## Electron affinity across films that contain cadmium: locating a wanted value

This search goes through 10 films that contain cadmium to find one whose electron affinity is 3.83 eV, within 0.09 eV. Candidates are run one at a time with r2SCAN in the unnamed code. All structures were first relaxed with PBEsol and then used as they were. Earlier calculations give the band gap of each candidate, listed in the table below.

| candidate | crystal structure | film | band gap (eV) |
|---|---|---|---|
| Zn4CdS5(11-20) | R3m | 3.8 Å | 3.030 |
| TiCdCu2S4(100) | I-42m | 8.2 Å | 0.703 |
| CdTe(10-10) | P3_121 | 5.2 Å | 1.608 |
| CdSnSb2(11-20) | R3m | 4.6 Å | 0.858 |
| Cd2H2BrClO2(11-20) | P3m1 | 7.4 Å | 3.436 |
| ZnCd3HgTe5(010) | Cm | 9.1 Å | 1.707 |
| CdSnO3(11-20) | R-3 | 11.0 Å | 1.614 |
| Zn2Cd2TeS3(11-20) | P3m1 | 8.1 Å | 1.983 |
| CaCdGeP2(11-20) | P6_3mc | 4.0 Å | 0.668 |
| Ca3CdO4(110) | P4/mmm | 4.8 Å | 2.340 |

To choose the next candidate, the workflow relies on earlier results for films that contain cadmium: in these, a larger band gap mostly comes with a smaller electron affinity.

We start with Zn4CdS5(11-20), which gives 3.26 eV.

The result is below the target. We move to a crystal with a smaller band gap, Ca3CdO4(110) at 2.340 eV, and obtain 1.87 eV.

The result for Ca3CdO4(110) does not follow the rule of thumb and moves away from the target. We keep in mind that the band gap is not the only factor and go on. Since the value is too low, we pick CaCdGeP2(11-20), whose band gap is smaller at 0.668 eV. The calculation gives 3.86 eV.

This is the crystal the search was looking for.